Among 9 films with (11-20) faces, a crystal with an electron affinity of 4.5 eV, within 0.1 eV, is sought. The candidates are calculated individually with optB86b-vdW in VASP. The geometries were not optimised in these runs but taken from relaxations performed with PBE.

Previous calculations give the following band gaps for the candidates.

```
candidate            crystal structure                     film  band gap (eV)
MgAlInO4(11-20)                    R3m                    8.3 Å          1.738
Al2InN3(11-20)                    P3m1                    9.8 Å          1.098
Li5Ga5Te8Se2(11-20)                  –  11 Å, Se at the surface          0.676
InN(11-20)                    wurtzite                    9.0 Å          0.352
La2SO2(11-20)                    P-3m1                   10.2 Å          2.263
ScAlAs2(11-20)                    R-3m                    3.8 Å          0.911
Ge3Sn(11-20)                       R3m          8.5 Å, H-capped          0.596
AlBN2(11-20)                      P3m1                    8.6 Å          2.597
SiGe2Sn(11-20)                     R3m          8.4 Å, H-capped          0.906
```

The selection is guided by a trend seen in earlier results for films with (11-20) faces: those with a larger band gap tend to have a smaller electron affinity.

For the first candidate, SiGe2Sn(11-20), the electron affinity comes out as 3.8 eV. The result is too low, so a crystal with a smaller band gap is taken next: InN(11-20), with a band gap of 0.352 eV. It gives 5.2 eV. A straight line through the last two results puts the target at a band gap of about 0.629 eV. Of the remaining candidates, Ge3Sn(11-20) comes closest (0.596 eV), and it gives 4.0 eV. The search is concluded without success. On the evidence so far, and following the rule that directed the search, a band gap between 0.352 eV and 0.596 eV would be required. No candidate yet untried lies in that interval. The result nearest to it was 4.0 eV, obtained for Ge3Sn(11-20).